We look among 12 crystals of space group P3m1 for one with a mean nearest-neighbour distance of 2.55 Å, within 0.02 Å. The mean nearest-neighbour distance is calculated with LDA in GPAW 26.7.0, one candidate after another.

The mean atomic mass of each candidate is already known and is listed in the table below.

| candidate | mean atomic mass (u) |
|---|---|
| Al3CoNiRu | 49.9 |
| MgHg2SeS2 | 94.8 |
| AlTlAsP | 84.3 |
| Ga3SbN2 | 59.8 |
| Al2BP3 | 26.3 |
| Ti2Se3S | 60.8 |
| BeSnS2 | 48.0 |
| HgPbTeSe | 153.6 |
| InBSb2 | 92.3 |
| Mg2HgSeS2 | 65.4 |
| W2Te2SeS | 122.3 |
| MgZn3Cd2O6 | 45.1 |

Among crystals of space group P3m1, a higher mean atomic mass mostly goes with a larger mean nearest-neighbour distance, as earlier results show. This tells us which candidates to try first.

Our first calculation is for InBSb2, and the result is 2.40 Å.

Too low. Following the rule of thumb, we move to a higher mean atomic mass and calculate MgHg2SeS2 (94.8 u), which gives 2.50 Å.

Since the value is too low, we choose W2Te2SeS, which has a higher mean atomic mass of 122.3 u. The calculation yields 2.54 Å.

Since the result falls within the tolerance, the search ends with this crystal.